Using r2SCAN in the unnamed plane-wave code, I searched for the pressure at which WC (WC type) has a lattice parameter c of 2.831 Å, with a tolerance of 0.001 Å. For this part of the report, the only settings that could be modelled were 0, 2.5, 5 and 7.5 GPa.

The first run, at 0 GPa, gives 2.836 Å. It is known that pressure usually shortens the lattice parameters. As the result up to this point was too high, this pointed towards 2.5 GPa, which gave 2.831 Å. The result is within the tolerance of the target, so the search finished after two runs.